### Finding the share of F replaced by H that gives HfTeF2 (P4/mmm) the wanted mean nearest-neighbour distance

At which share of F replaced by H does HfTeF2 (P4/mmm) have a mean nearest-neighbour distance of 2.183 Å? We accept a deviation of 0.005 Å. The calculations use PET-MAD-S 1.6 in UPET. Only the settings 0, 25, 50, 75 and 100 % can be used for the runs.

Run 1 is at 25 %. We get 2.220 Å. This is too high. One run does not show which way to go. So we make a second run at 75 %. It gives 2.185 Å. This is within the tolerance, so the search ends.